**Selecting from crystals that contain vanadium by effective hole mass**

Which of 10 crystals that contain vanadium has an effective hole mass of 1.9 mₑ, within 0.1 mₑ? We calculate the effective hole mass one candidate at a time with PBE in GPAW.

From earlier calculations we already know the band gap of each candidate:

| candidate | band gap (eV) |
|---|---|
| V2Zn2O7 (C2/m) | 2.23 |
| MgV2GeO8 (Amm2) | 0.80 |
| V3Sb3N8 (Pm) | 0.72 |
| KVCu2Se4 (Ama2) | 0.82 |
| VBi2AsO8 (I-4) | 2.36 |
| NaLiNbVS6 (R3) | 0.71 |
| LuYV2O8 (I-4) | 2.56 |
| NbVS5 (Pmn2_1) | 0.67 |
| VGaC2 (P6_3mc) | 0.46 |
| VAlCd4O8 (P2/m) | 0.43 |

Earlier results give us a hint for crystals that contain vanadium. Those whose band gap is larger mostly have an effective hole mass that is larger, so we pick candidates with that in mind.

The first candidate is VAlCd4O8, with an effective hole mass of 0.7 mₑ.

That is too low, so the next candidate should have a larger band gap: V2Zn2O7, with 2.23 eV. It gives 1.9 mₑ.

This is close enough, so the search ends with this crystal after two runs.